Adjustment of strain along [111] under uniaxial stress to reach the required uniaxial stress of ZnO (zinc blende)

At which strain along [111] under uniaxial stress does the uniaxial stress of ZnO (zinc blende) come to 2.0 GPa, within 0.5 GPa? Tersoff calculations in LAMMPS 22 Jul 2025 were used to find out. The calculations could be set up at -3, -1.5, +1.5 and +3 % and at no other settings.

The starting point was −3 %. The result was −4.4 GPa. It was known that more stretching needs more tensile stress. As the current value was too low, the search moved to +1.5 %, which gave 2.3 GPa. The tolerance was met, and the search ended here. For reference, interpolating between the runs gave about +1.30 % for exactly 2.0 GPa.